The question is which of 9 point defects in crystals that contain sulfur has a change in volume per atom of 2.2 %, within 0.1 %. The change in volume per atom is calculated with PBE+D3(BJ) in GPAW, one candidate at a time. The distance to the site's neighbours for each candidate, from earlier calculations:

| candidate | crystal structure | defect | mean distance to neighbours (Å) |
|---|---|---|---|
| Ga4TeSeS2 | P3m1 | Al-doped, cell of 32 atoms | 2.3786 |
| PtSn3S8 | C2/m | Sb-doped, cell of 24 atoms | 2.9264 |
| HfS2 | CdI2 type | La-doped, cell of 27 atoms | 2.8452 |
| ZrSnSe2S2 | P2/m | 25% Cl, +3% biaxial strain in the (100) plane | 2.7828 |
| VWS4 | P-6m2 | 25% Br | 2.5128 |
| Al4Se3S | P3m1 | 25% Sn | 2.6604 |
| WMoSe3S | P3m1 | Sb-doped, cell of 24 atoms | 2.7483 |
| HfTeS | P3m1 | P-doped, cell of 27 atoms | 2.5201 |
| W2Mo2SeS7 | P3m1 | 25% V | 2.3992 |

In earlier results for point defects in crystals that contain sulfur, the change in volume per atom was mostly larger where the distance to the site's neighbours was larger. I took this as the guide for the search.

I started with P-doped HfTeS. Its change in volume per atom comes out as -0.3 %.

The result is below the target, so I took ZrSnSe2S2 with 25% Cl, with a larger distance to the site's neighbours of 2.7828 Å. It gives 2.2 %.

That meets the target of 2.2 %, and the search stops after two runs.